The biaxial strain in the (001) plane at which Zr2Ag (I4/mmm) attains a given density

For Zr2Ag (I4/mmm), the aim is a density of 7.741 g/cm³, within 0.005 g/cm³, by adjusting the biaxial strain in the (001) plane. Each run is calculated with AM05 in VASP. Calculations are available only at -0.75, 0, +0.75 and +1.5 %.

A first calculation at 0 % gives 7.808 g/cm³. The result is too high, and because stretching a crystal usually lowers its density, the search moves to +1.5 %, where the value is 7.744 g/cm³. This is close enough to the target, and two runs suffice.